The search covers 9 cadmium-doped crystals that contain palladium. Change in volume per atom is calculated successively with PET-MAD-S 1.6 in UPET until a value within 0.060 % of 1.491 % is found.

Earlier calculations give the following distance to the site's neighbours for each candidate.

| candidate | crystal structure | defect | mean distance to neighbours (Å) |
|---|---|---|---|
| ZnAl4Pd | I422 | Cd-doped, cell of 24 atoms | 2.73 |
| AlPd | P2_13 | Cd-doped, cell of 32 atoms | 2.72 |
| InPd | R-3m | Cd-doped, cell of 32 atoms | 2.98 |
| Pd2Si | I4/mmm | Cd-doped, +1.5% biaxial strain in the (001) plane, cell of 24 atoms | 2.76 |
| Pd5GeSn | P4/mmm | Cd-doped, cell of 28 atoms | 2.85 |
| ScInPdPt | F-43m | Cd-doped, cell of 32 atoms | 2.85 |
| InPd3 | I4/mmm | Cd-doped, cell of 32 atoms | 2.84 |
| AuPd | R-3m | Cd-doped, +0.8% biaxial strain in the (0001) plane, cell of 32 atoms | 2.83 |
| In7Pd3 | Im-3m | Cd-doped, cell of 40 atoms | 2.82 |

The choice of the next candidate follows a trend seen in earlier results for cadmium-doped crystals that contain palladium: a larger distance to the site's neighbours mostly comes with a smaller change in volume per atom. Candidate 1: Cd-doped Pd5GeSn, result −0.081 %. The value is too low. Cd-doped ZnAl4Pd, whose distance to the site's neighbours is smaller at 2.73 Å, is calculated next and gives 2.742 %. Linear estimate from the last two results: distance to the site's neighbours ≈ 2.78 Å. Nearest remaining candidate: Cd-doped Pd2Si (2.76 Å), result 1.436 %. This crystal is the one that was looked for.